## Locating a prescribed formation energy within a set of crystals of space group C2/m

We seek a crystal with a formation energy of -0.4235 eV/atom, within 0.1000 eV/atom, among 12 crystals of space group C2/m. Each candidate is calculated in turn with LDA, using VASP 6.6.1.

Previous calculations have determined the mean nearest-neighbour distance of all candidates. The table gives these results.

```
candidate   mean nearest-neighbour distance (Å)
CoNi2IrSi8                                2.309
In2Si2O7                                  1.714
Zr4ZnPt                                   2.844
MgP2O6                                    1.581
Ta3WC4                                    2.173
Mn2Fe3                                    2.382
Zr2SiGeO8                                 1.861
Sc2GaN3                                   2.143
AlInO3                                    1.911
Sc2AlIn3N6                                2.160
Li3Ni2SbO6                                2.023
ZnCo2Ag                                   2.482
```

Earlier results for crystals of space group C2/m show that a larger mean nearest-neighbour distance mostly goes with a higher formation energy. This trend guides the choice of candidates.

For the first candidate, Zr2SiGeO8, the formation energy is -3.0758 eV/atom. Since the result is too low, a candidate with a larger mean nearest-neighbour distance is chosen. Zr4ZnPt has a mean nearest-neighbour distance of 2.844 Å and gives -0.4630 eV/atom. With this result the sought crystal is found. The search is complete.